The uniaxial strain along z is varied until the calculated energy above the undeformed crystal of MgTe (wurtzite) comes within 0.3 meV/atom of 3.5 meV/atom. All runs use PBE in the unnamed plane-wave code. No settings other than -3, -2.4, -1.8, -1.2 and -0.6 % are accessible to calculation.

A first calculation at -1.2 % gives a value of 0.8 meV/atom. At this stage the result was too low. It is known that the energy rises as the crystal is deformed further. Accordingly, the search moved to -2.4 %, where the calculated value was 3.4 meV/atom. As this is within the tolerance of the target value, no further runs were made. The search required two runs.